# Reaching a chosen minimum optical phonon frequency in SiO2 (P4_2/mnm) by adjusting the strain along [001] under uniaxial stress

This work finds, by PBE calculations with VASP, the strain along [001] under uniaxial stress for which the minimum optical phonon frequency of SiO2 (P4_2/mnm) equals 226 cm⁻¹ to within 1 cm⁻¹. Within this study, simulations are restricted to -1, 0, +1 and +2 %.

At 0 %, the initial calculation yields 223 cm⁻¹.
This is too low, and one run does not indicate the direction, so a second run at +1 % follows. It gives 226 cm⁻¹.
The result agrees with the target of 226 cm⁻¹ within the tolerance, and the search is complete.